## Search over biaxial strain in the (001) plane for a specified density of CaLiSb (P4/nmm)

This memo sets out a search for the biaxial strain in the (001) plane giving CaLiSb (P4/nmm) a density of 3.877 g/cm³ within 0.008 g/cm³, using PET-OMat-S+D3(BJ) calculations in UPET 0.3.1. Calculations can only be run at the following settings: 0, +1, +2 and +3 %.

We began at 0 %, which gives 3.941 g/cm³. It is known that stretching a crystal usually lowers its density. As the present value is too high, the next run uses +2 %, which returns 3.863 g/cm³. The target lies between the results at 0 % and +2 %, so the next run was at +1 %, between them. It gives 3.901 g/cm³. No setting meets the tolerance. The target of 3.877 g/cm³ lies between the results for +1 % and +2 %, which are neighbouring settings, but neither is close enough. The nearer is +2 %, at 3.863 g/cm³. A straight line between the two results reaches the target at about +1.6 %.